To determine the strain along [001] under uniaxial stress that gives SiC (zinc blende) a maximum zone-centre phonon frequency without LO shift of 798 cm⁻¹ (within 1 cm⁻¹), I performed calculations with LDA in Quantum ESPRESSO. The available data are limited to the settings -2.4, -1.2, 0, +1.2 and +2.4 %.

At -1.2 %, the starting point, the result is 805 cm⁻¹. As the value is too high and its dependence on the setting is not yet known, I made a second run at 0 %. It gives 799 cm⁻¹. The result falls within the tolerance, and two runs were enough to reach it.